We run the unnamed code with HSE06 on BaSi2 (CdI2 type) and change the biaxial strain in the (10-10) plane until the volume per atom lands on 25.30 Å³, within 0.06 Å³. The runs are limited to -1.5, -0.75, 0, +0.75 and +1.5 %, and nothing in between.

The first run, at 0 %, gives 25.40 Å³. Right now we are too high. Here the physics helps: stretching a crystal usually gives it more volume. That points us to -0.75 %, which gives 25.12 Å³. We end up stuck between -0.75 % and 0 %. They are neighbours, and 25.30 Å³ lies between their results, yet neither is within the tolerance. 0 % comes closest with 25.40 Å³. A straight line between the two puts the target at roughly -0.27 %.